We have 12 crystals of space group C2/m, and we want to find one with a Fermi velocity of 6.903 ×10⁵ m/s, within 0.300 ×10⁵ m/s. The Fermi velocity is calculated with PBE in VASP, one candidate at a time.

Earlier calculations give us the mean nearest-neighbour distance of every candidate. These values are collected in the following table.

| candidate | mean nearest-neighbour distance (Å) |
|---|---|
| CoCu2Ag | 2.576 |
| InAgSn2 | 3.055 |
| Al3Ga | 2.849 |
| GaAuTe2 | 2.914 |
| Se | 2.678 |
| AlSn | 2.820 |
| Al2NiAg | 2.564 |
| GaAuS2 | 2.513 |
| Ga2InAg | 2.962 |
| CoIr2Ru | 2.653 |
| WN | 2.072 |
| GaAuSe2 | 2.670 |

Among crystals of space group C2/m, a larger mean nearest-neighbour distance mostly goes together with a higher Fermi velocity, as earlier results show. This gives us a useful hint for choosing the next candidate.

We start with AlSn, whose Fermi velocity comes out as 9.591 ×10⁵ m/s.

To bring the value down, a crystal with a smaller mean nearest-neighbour distance is needed. Al2NiAg, with a mean nearest-neighbour distance of 2.564 Å, gives 6.722 ×10⁵ m/s.

Al2NiAg meets the target with 6.722 ×10⁵ m/s. The search took two runs.